**Looking for a target surface energy among films with (11-20) faces**

So we have 9 films with (11-20) faces to pick from. Target surface energy: 2.568 J/m², tolerance 0.090 J/m². Calculations are PBE in VASP 6.6.1, one crystal at a time.

First, the mean nearest-neighbour distance of each candidate. These come from earlier calculations.

```
candidate        crystal structure    film  mean nearest-neighbour distance (Å)
GaAlN2(11-20)                 R-3m   4.4 Å                                 2.03
GeTe(11-20)                    R3m   8.4 Å                                 2.81
ZnSiSb2(11-20)                P3m1   8.6 Å                                 2.58
AlGa4As5(11-20)                R3m   6.1 Å                                 2.48
CeAg2As2(11-20)              P-3m1   6.5 Å                                 2.70
Al2PN(11-20)                   R3m   3.4 Å                                 1.93
ZrWC(11-20)                   P3m1   7.9 Å                                 2.12
BP(11-20)                 wurtzite  14.4 Å                                 1.93
LuYO3(11-20)                  P3m1   5.4 Å                                 2.12
```

In films with (11-20) faces, earlier results link the two the other way round. A larger mean nearest-neighbour distance mostly means a lower surface energy. We let that steer the choice.

Start with CeAg2As2(11-20). It comes out at 0.833 J/m².

The value is too low, so we move to a smaller mean nearest-neighbour distance. We take GaAlN2(11-20) (2.03 Å) and get 2.545 J/m².

That is close enough to 2.568 J/m². We are done after two runs.